Which thickness of a film with (110) faces brings the ionisation energy of CuI (zinc blende) to 4.805 eV, within 0.002 eV, was established by successive r2SCAN calculations with the unnamed code. Calculations are available only at 6.3, 10.6, 14.8 and 19 Å, so the search is confined to these settings.

The value obtained at 14.8 Å, the starting point, is 4.811 eV. The result lies above the target. To find out which way to go, a further run at 10.6 Å was performed, which gives 4.814 eV. A step in the opposite direction, to 19 Å, yields 4.806 eV. This is close enough to the target of 4.805 eV, and the search ended after three runs.